MoTe2 (P6_3/mmc): band gap against number of layers

Aim: find the number of layers at which MoTe2 (P6_3/mmc) has a band gap of 1.38 eV, within 0.02 eV, using HSE06@PBE in GPAW 26.7.0. Before these calculations, the crystal structures had been relaxed with rev-vdW-DF2. Calculations can be done at 1, 2, 3 and 4 layers and at no other settings.

Starting at 4 layers gives 1.17 eV.
The opening run took the outermost setting and fell short of the target. This leaves a single direction open. Moving to 3 layers gives 1.24 eV.
The last step moved toward the target but fell short, so the next run is at 2 layers, further on. It gives 1.38 eV.
The target, 1.38 eV, is reached within tolerance, so the search ends here after three runs.

In order of execution, the runs described above were:

\begin{tabular}{lr}
\hline
layers & band gap (eV) \\
\hline
4 & 1.17 \\
3 & 1.24 \\
2 & 1.38 \\
\hline
\end{tabular}